Share of Zr replaced by Pt as a control on the mean nearest-neighbour distance of Zr3Se2S4 (single layer)

This section traces a search for the share of Zr replaced by Pt at which the mean nearest-neighbour distance of Zr3Se2S4 (single layer) equals 2.60 Å, within 0.01 Å, based on SevenNet-0 calculations performed in SevenNet. Calculations are available only at the following settings: 0, 33.3, 66.7 and 100 %.

At 100 %, the initial run returns 2.43 Å. With the extreme setting already giving too low a value, the search can only proceed in one direction. The next run therefore uses 33.3 %, and the value it gives is 2.47 Å. The value approached the target but did not reach it. Moving on to 0 %, the result is 2.59 Å. This meets the target of 2.60 Å within the tolerance, which concludes the search after three runs.